The question here is at which biaxial strain in the (11-20) plane the minimum direct gap of AlGaIn2O6 (P-6m2) reaches 3.11 eV, within 0.02 eV. I answered it with HSE06@PBE calculations in GPAW. A relaxation with PBE was done first. The calculations here use the resulting structures. The calculations can only be done at -1.5, 0, +1.5 and +3 %.

The first run, at 0 %, gives 3.46 eV.

The first result is too high. It is not yet clear which way to go. To find out, a run at +3 % follows. It gives 3.12 eV.

The target of 3.11 eV is met within the tolerance. The search took two runs.